Among 11 crystals that contain cadmium, I looked for one with a volume per atom of 26.38 Å³ to within 0.70 Å³. The calculations were done with SevenNet-0 in SevenNet, one candidate at a time.

Here are the candidates with their mean atomic masses, which are known in advance:

```
candidate	mean atomic mass (u)
ZnCd2Sb2P4 (P-42m)	73.1
CdPtSe2 (P-3m1)	116.4
CdCu2GeO4 (I4mm)	47.0
CdHg5Se6 (P1)	132.4
MnCdS2 (I-42d)	57.9
Zn4CdO5 (I-4m2)	45.4
Cd2SeS (P3m1)	84.0
ZnCd2HgTe4 (P3m1)	125.1
Mg5CdO6 (P-6m2)	27.5
CdFeCo2 (Heusler)	71.5
Cd4SiSnO8 (C2/m)	51.7
```

In earlier results for crystals that contain cadmium, the ones with a higher mean atomic mass were mostly also the ones with a larger volume per atom, and that guided the order of the search. First came ZnCd2HgTe4. Its volume per atom came out at 34.75 Å³. That is too high, so the next candidate has a lower mean atomic mass: Cd2SeS, with 84.0 u. It gave 28.08 Å³. A linear estimate from the last two results points to a mean atomic mass of about 73.5 u. I took ZnCd2Sb2P4, the nearest of those left with 73.1 u, and got 25.78 Å³. Since that is close enough to 26.38 Å³, this crystal is the one the search was meant to find, and the search ends after three runs.